For NbB2 (P6/mmm), we seek the share of Nb replaced by V at which the shear modulus equals 234 GPa within 2 GPa, using PBEsol calculations in VASP. For reference, the available settings are 0, 33.3, 66.7 and 100 %, and no others.

A first run is made at 100 %. The result is 256 GPa. A value above the target at the outermost setting leaves settings on one side only. The next, 33.3 %, yields 223 GPa. A linear estimate from the last two runs puts the target near 56 %. The closest setting that can be used is 66.7 %, and it gives 234 GPa. The result meets the target within the tolerance, which ends the search after three runs.